**Controlling the minimum direct gap of MgO (rock salt) with the thickness of a film with (110) faces**

Our aim is a minimum direct gap of 2.751 eV for MgO (rock salt), within 0.003 eV, by choosing the thickness of a film with (110) faces. We find the right setting through r2SCAN calculations done with the unnamed plane-wave code. We are restricted here to a fixed set of settings, namely 4.5, 10.4, 16.4 and 22.3 Å.

We begin at 22.3 Å, which gives 2.760 eV. Too high at the first, end-of-range setting. That leaves settings on one side only. The next, 10.4 Å, gives 2.687 eV. The runs at 10.4 Å and 22.3 Å lie on either side of the target, so we try 16.4 Å in between and obtain 2.752 eV. The result is within the tolerance of the target value, so no further runs are needed. In total the search took three runs.